This section shows how to search a set of 12 crystals that contain nickel for a Sommerfeld coefficient of 4.153 mJ/(K²·mol of atoms), within 0.200 mJ/(K²·mol of atoms). The Sommerfeld coefficient of each candidate is calculated in turn with PBEsol+DMFT in w2dynamics. It should be mentioned that the crystal structures were taken from an earlier relaxation with r2SCAN. DMFT describes the paramagnet at 600 K.

Before we begin, it is helpful to see the quasiparticle mass enhancement of each candidate. The values in the table come from earlier calculations.

| candidate | structure | mass enhancement |
|---|---|---|
| NiBiO3 | Imma | 2.65 |
| AlNi | C2/m | 1.18 |
| NiCuAg2Sn4 | C2/m | 1.05 |
| TaNi3 | I4/mmm | 1.19 |
| Ni4Ir5 | I4/mmm | 1.34 |
| NiCuPd2Sn4 | C2/m | 1.07 |
| NiAu | CsCl type | 2.68 |
| NiGe | P6/mmm | 1.18 |
| HfAlNi2 | Heusler | 1.23 |
| Al3NiIrRu | P3m1 | 1.15 |
| NiRu | P4/nmm | 1.51 |
| Al7CoNi4Pt2 | Pm | 1.29 |

Earlier results for crystals that contain nickel show that those with a larger quasiparticle mass enhancement mostly have a larger Sommerfeld coefficient. We use this trend to guide our choice.

To begin with, we calculate Al3NiIrRu and find a Sommerfeld coefficient of 1.363 mJ/(K²·mol of atoms). Since the value is too low, the next candidate should have a larger quasiparticle mass enhancement. We take NiRu (1.51) and find 4.240 mJ/(K²·mol of atoms). This crystal meets the target within the tolerance, which concludes the search.